The task is to pick, from 9 crystals of four elements, a crystal whose maximum zone-centre phonon frequency without LO shift is 790 cm⁻¹, give or take 20 cm⁻¹. Each candidate is calculated in turn with LDA, using SIESTA. Here are the candidates together with their volumes per atom, taken from earlier calculations.

```
candidate           volume per atom (Å³)
HfSnSe3S (P3m1)                    23.08
AlGa2SbAs2 (I-4m2)                 24.34
K2ZnHgAs2 (P-6m2)                  26.40
K2TaBiO6 (P4/mmm)                  13.47
CaCuSO (Pmmm)                      15.42
Sr2ZrSnO6 (I4/m)                   13.19
AlBAsN (R3m)                       12.18
BaBiClO2 (Cmcm)                    20.84
SnPbSbH (Amm2)                     22.36
```

Among crystals of four elements, a larger volume per atom mostly goes together with a lower maximum zone-centre phonon frequency without LO shift, as earlier results show. This gives us a useful hint for choosing the next candidate.

1. We begin the search with CaCuSO. The result is 459 cm⁻¹.
2. Since the value is too low, a crystal with a smaller volume per atom is chosen next. This is Sr2ZrSnO6, with 13.19 Å³, and it gives 803 cm⁻¹.

This falls within the tolerance, so the search is complete after two runs, and this crystal is our answer.